### Band gap of Ga2AsP (P3m1) as a function of shear strain between [11-20] and [1-100]

Aim: to find the shear strain between [11-20] and [1-100] at which the band gap of Ga2AsP (P3m1) reaches 1.39 eV, within 0.01 eV. Method: G0W0@PBEsol calculations in VASP. Structural relaxation preceded these calculations and was done with PBEsol. Only the settings 0, +1.5, +3 and +4.5 % are available for the calculations.

Starting at 0 %, the calculation yields 1.52 eV.

The first run used an end setting of the range and its result was too high, so only settings on one side remain. The next is +1.5 %, which gives 1.46 eV.

The last two runs, joined by a straight line, place the target at about +3.2 %. At +3 %, the nearest setting available, the result is 1.39 eV.

With this result inside the tolerance, the search is concluded.